The question is at which biaxial strain in the (0001) plane the mean nearest-neighbour distance of Nb2SiN3 (P-3m1) reaches 2.056 Å, within 0.002 Å. Calculations with SevenNet-l3i5 in SevenNet are used to answer it. Runs can be carried out at -3.6, -2.4, -1.2 and 0 %, and at no other setting.

At 0 %, the first calculation gives 2.067 Å. The value so far is too high. It is known that stretching a crystal usually moves its atoms apart. The next run therefore uses −2.4 %, which gives 2.042 Å. A linear estimate based on the two most recent runs gives about −1.1 %. The nearest setting available is −1.2 %, and the result there is 2.055 Å. The target of 2.056 Å is thus met within the tolerance. The search ends after three runs.